Target: a mean nearest-neighbour distance of 1.8266 Å within 0.0005 Å for ZnSiO3 (R32). Variable: biaxial strain in the (0001) plane. Calculations: PBEsol, VASP. Restriction: the setting is limited to -1.5, -1, -0.5 and 0 %.

The first run is at 0 % and gives 1.8376 Å. The value so far is too high. Since stretching a crystal usually moves its atoms apart, the next setting is -1 %, on the side this indicates. It gives 1.8303 Å. By a straight line through the last two points, the target lies at about -1.51 %. Next run at -1.5 %, the nearest possible setting, gives 1.8268 Å. This is within the tolerance, and the search ends.